Among crystals that contain sulfur, one crystal with the wanted band gap

Calculations with rSCAN in Quantum ESPRESSO are used to identify which of 8 crystals that contain sulfur reaches a band gap of 1.14 eV, within 0.06 eV. The candidates are treated one at a time. The geometries were not optimised in these calculations but taken from an earlier relaxation with r2SCAN+D3(BJ). For each candidate, the mean atomic mass is available in advance, as shown here.

```
candidate         mean atomic mass (u)
HfS3 (P2_1/m)                    68.67
H2S (P4_2nm)                     11.36
ZrTiS4 (P-3m1)                   44.56
TiS3 (P2_1/m)                    36.01
ZrS3 (P2_1/m)                    46.85
TaMoS4 (P-6m2)                   67.52
TaWS4 (P-6m2)                    82.17
ReW2MoS8 (P-6m2)                 75.53
```

Previous results for crystals that contain sulfur reveal that the mean atomic mass and the band gap tend to move in opposite directions, those with a higher mean atomic mass mostly having a smaller band gap. This helps to narrow the search.

Calculated first, H2S has a band gap of 5.01 eV.

The last result lies above the target, which points to a crystal with a higher mean atomic mass. TaMoS4, at 67.52 u, produces 0.00 eV.

A linear estimate from the last two results gives a mean atomic mass of about 54.74 u. ZrS3 is nearest among those left. Its mean atomic mass is 46.85 u, and it gives 1.46 eV.

No crystal emerged from this search. According to the results and the rule that steered it, the crystal in question ought to have a mean atomic mass of between 46.85 u and 67.52 u, but none of the candidates still untried lies there. The nearest value, 1.46 eV, belonged to ZrS3.